Calculations with r2SCAN in GPAW were used to find the share of Te replaced by S giving ZnCd3Te4 (P-43m) a mean nearest-neighbour distance of 2.426 Å, within 0.020 Å. The set of settings was fixed in advance at 0, 25, 50, 75 and 100 %, so runs could be made at these values only.

At 75 %, the first run gave 2.466 Å. The result exceeded the target, but a single run gave no direction. A second run at 25 % gave 2.567 Å. A straight line through the last two runs reached the target at about 95 %. The nearest setting available, 100 %, gave 2.421 Å. This was close enough to 2.426 Å, and the search was closed after three runs.